## Screening crystals of four elements for a chosen mean nearest-neighbour distance

The question is which of 9 crystals of four elements has a mean nearest-neighbour distance of 2.648 Å, within 0.030 Å. The mean nearest-neighbour distance is calculated with PBE in VASP 6.6.1, one candidate at a time. The table gives the known mean atomic mass of each candidate.

| candidate | structure | mean atomic mass (u) |
|---|---|---|
| BaCd2TeC | P3m1 | 100.35 |
| Cs2CaZnBr6 | Fm-3m | 85.07 |
| Sc3Al2InN6 | P4mm | 32.31 |
| TiVW2N2 | C222 | 82.42 |
| Li2NbV3O8 | R-3m | 27.69 |
| AlGa3As3P | Amm2 | 61.49 |
| TaCoPtRu | P4mm | 134.01 |
| TaNbSb2O10 | P1 | 48.38 |
| Al4AsP2N | R3m | 32.35 |

Since earlier results for crystals of four elements mostly pair a higher mean atomic mass with a larger mean nearest-neighbour distance, the search is steered accordingly.

For Al4AsP2N, the first candidate, the mean nearest-neighbour distance comes out as 2.222 Å.

Since the result is too low, TiVW2N2 is taken next, with its higher mean atomic mass of 82.42 u. It gives 2.078 Å.

Contrary to the rule of thumb, TiVW2N2 lies further from the target, which shows that the mean atomic mass does not decide alone. The search continues. Since the result is too low, TaCoPtRu is taken next, with its higher mean atomic mass of 134.01 u. It gives 2.623 Å.

The result meets the target of 2.648 Å within the tolerance, so this is the crystal sought.